The heat capacity at 300 K should be 26.5 J/(K·mol of atoms), within 0.2 J/(K·mol of atoms). Candidates: 10 crystals that contain tin, calculated in turn with PET-OMAD-S in UPET 0.3.1. Each candidate's mean atomic mass is known in advance, as follows:

```
candidate       structure  mean atomic mass (u)
V2Sn               I4/mmm                 73.53
PtSn            NiAs type                156.90
TiPtSn       half-Heusler                120.55
LuRu2Sn           Heusler                123.95
GeSnO4             I4_1md                 42.56
SnPb               P4/mmm                162.95
Cr3Sn               Pm-3n                 68.67
ZrHf3Ni4Sn4         P-43m                111.36
CdSnAs2             I-42d                 95.24
SiSn3C4             P-43m                 54.03
```

The choice of candidates follows a trend seen earlier for crystals that contain tin. Those with a higher mean atomic mass mostly have a higher heat capacity at 300 K.

1. The first candidate is GeSnO4. Its heat capacity at 300 K comes out as 18.4 J/(K·mol of atoms).
2. To bring the value up, SnPb is chosen for its higher mean atomic mass (162.95 u). Result: 26.5 J/(K·mol of atoms).

This crystal meets the target within the tolerance. The search stops here.